**Films with (11-20) faces with a given electron affinity**

The search seeks, among 12 films with (11-20) faces, one with an electron affinity of 4.42 eV to within 0.07 eV, calculating each candidate in turn with PBEsol in VASP 6.6.1. The calculations use structures relaxed earlier with PBE. The band gap of each candidate, known from earlier calculations, is listed below.

```
candidate         crystal structure             film  band gap (eV)
AlInP2(11-20)                   R3m           10.1 Å          1.076
Ge3C(11-20)                     R3m            3.7 Å          0.486
LaYO3(11-20)                   P3m1            7.6 Å          2.911
SiGeSn2(11-20)                 P3m1  8.6 Å, H-capped          0.867
Si2GeSnC2(11-20)               P3m1            3.5 Å          0.580
ZnHg4Se5(11-20)                 R3m            8.7 Å          0.713
B2PN(11-20)                     R3m            8.7 Å          0.175
Al2SbAs(11-20)                  R3m           10.6 Å          0.503
InAlSb2(11-20)                 P3m1            4.5 Å          1.463
ZnCd2SeS2(11-20)               P3m1            8.3 Å          1.611
AlInS3(11-20)                   R3c           12.7 Å          1.424
KScTeS(11-20)                   R3m            4.1 Å          2.101
```

The choice is guided by earlier results for films with (11-20) faces, in which the electron affinity is mostly smaller where the band gap is larger.

Calculation begins with ZnHg4Se5(11-20), whose electron affinity is 4.78 eV. Too high, so the search turns to a larger band gap, choosing AlInP2(11-20) (1.076 eV), which gives 4.39 eV. This crystal is therefore the one sought, and the search ends.